**Screening crystals that contain aluminium for a target formation energy**

Among 10 crystals that contain aluminium, which one has a formation energy of -0.2119 eV/atom, to within 0.0400 eV/atom? Candidates are calculated one after the other with PBEsol in GPAW. For all candidates, the mean nearest-neighbour distance has already been calculated. The values are collected below.

| candidate | mean nearest-neighbour distance (Å) |
|---|---|
| Al3GaIn4As8 (I-4m2) | 2.512 |
| Al2CoIr (I4/mmm) | 2.530 |
| HfAl2 (P6_3/mmc) | 2.735 |
| TiTaAlC (P-3m1) | 2.312 |
| Al2In4SbAs5 (Cm) | 2.533 |
| Al2SbAs (P-4m2) | 2.533 |
| AlAuO2 (P3m1) | 1.897 |
| Al4Ni3Cu (P4/mmm) | 2.485 |
| Al3SbAs4 (P-43m) | 2.508 |
| HfAl2PbO6 (R32) | 1.973 |

Among crystals that contain aluminium, a larger mean nearest-neighbour distance has mostly been found together with a higher formation energy in earlier results, and the search is directed accordingly. The first calculation is carried out for TiTaAlC and yields a formation energy of -0.6739 eV/atom. As the result is too low, a candidate with a larger mean nearest-neighbour distance is taken next. For Al4Ni3Cu (2.485 Å), the calculation gives -0.5665 eV/atom. This is too low, so a crystal with a larger mean nearest-neighbour distance is chosen next: Al2In4SbAs5, with a mean nearest-neighbour distance of 2.533 Å. It gives -0.2355 eV/atom. With this result the search is complete after three runs. The crystal matches -0.2119 eV/atom within the tolerance.